Goal: find the biaxial strain in the (0001) plane at which GaBP2 (P3m1) has a band gap of 1.27 eV (±0.02 eV). All runs used HSE06@PBE in GPAW. Geometries come from an earlier relaxation with PBEsol. Runs are only available at 0, +1.2, +2.4 and +3.6 %.

I started at +3.6 % and got 1.33 eV. The value from the first run, at the edge of the available settings, is too high. That leaves one direction only, and +1.2 % gives 1.15 eV. A straight line through the last two runs reaches the target at about +2.8 %. The nearest available setting is +2.4 %, which gives 1.26 eV. This is within the tolerance, and the search is done.